The task was to set the biaxial strain in the (001) plane so that H4SeCN2 (P-42_1m) had a volume per atom of 13.3 Å³, within 0.1 Å³. Calculations with MACE-MPA-0+D3(BJ) in MACE answered it. The available settings were 0, +1, +2 and +3 %. No others could be used.

First we tried +3 %. That gave 14.1 Å³. So far the result was too high. It is known that stretching a crystal usually gives it more volume. That pointed to +2 % as the next setting. The run gave 13.8 Å³. Fitting a straight line to the last two points gave about +0.3 %. At 0 %, the nearest available setting, the value was 13.3 Å³. That met the tolerance. The search was over after three runs.